Tuning the lattice parameter c of La2TiFeO6 (P4/mmm) through the pressure

Using Quantum ESPRESSO 7.5 with PBE, we search for the pressure at which the lattice parameter c of La2TiFeO6 (P4/mmm) comes to 3.8909 Å within 0.0020 Å. Runs are only possible at the following settings: 0, 1.5, 3 and 6 GPa.

A first calculation at 0 GPa yields 3.9121 Å.

It is well established that pressure usually shortens the lattice parameters. With the current value too high, the sensible next choice is 1.5 GPa, and it yields 3.9007 Å.

A linear estimate from the last two results puts the target near 2.8 GPa. We therefore run at 3 GPa, the closest available setting, and obtain 3.8907 Å.

Since this lies within the tolerance, no further runs are needed.